Screening crystals of three elements by band gap

The runs below search 12 crystals of three elements for one with a band gap of 1.0 eV, within 0.1 eV. Candidates are taken in turn, and each is calculated with PBEsol+D3(BJ) in GPAW. The calculations start from crystal structures that had previously been relaxed with PBEsol.

For every candidate, the mean atomic mass is known in advance and is listed in the following table.

| candidate | structure | mean atomic mass (u) |
|---|---|---|
| Ge2SiN4 | Pm | 33 |
| GaIn4As5 | Cm | 90 |
| Ga4Sb3P | Cm | 84 |
| In4SeS3 | Pm | 79 |
| Na2ZnGe | F-43m | 46 |
| MgZn3O4 | P3m1 | 36 |
| Al2AsP | Pmn2_1 | 40 |
| Na4HgP2 | R-3m | 51 |
| KBiF6 | P4_2/mcm | 45 |
| NaNO3 | R-3c | 17 |
| MgZn3F8 | Immm | 31 |
| Hg5TeSe4 | Imm2 | 145 |

For crystals of three elements, earlier results show that the mean atomic mass and the band gap mostly move in opposite directions, with a higher mean atomic mass usually meaning a smaller band gap. This pattern guided which candidates were tried.

1. The search begins with KBiF6, and the calculation gives 3.1 eV.
2. That result is too high, so the next candidate is a crystal with a higher mean atomic mass: GaIn4As5, whose mean atomic mass is 90 u. It gives 0.0 eV.
3. The last two results, joined by a straight line, point to a mean atomic mass of about 75 u. Since In4SeS3 comes nearest among those left, with 79 u, it is calculated next and gives 0.7 eV.
4. Since the value lies below the target, the search moves to a lower mean atomic mass and takes Na4HgP2 (51 u), which yields 0.9 eV.

This crystal is therefore the one the search was looking for, found after four runs.